To find where the lattice parameter a of NaBr2F (P4/mmm) comes to 3.4812 Å, within 0.0030 Å, we vary the pressure and calculate each setting with LDA in GPAW 26.7.0. We can compute the crystal only at 0, 0.5, 1 and 1.5 GPa.

At 1 GPa, the calculation returns 3.4352 Å. The current value is too low. It is known that pressure usually shortens the lattice parameters, so the search shifts to 0.5 GPa and finds 3.4565 Å.

Drawing a straight line through the two latest points puts the target near −0.08 GPa. At 0 GPa, the nearest setting we can use, the value is 3.4831 Å. That meets the target of 3.4812 Å within the tolerance, so no further runs are needed.

Every run mentioned so far appears in the table below, listed in the order it took place.

| pressure (GPa) | a (Å) |
|---|---|
| 1 | 3.4352 |
| 0.5 | 3.4565 |
| 0 | 3.4831 |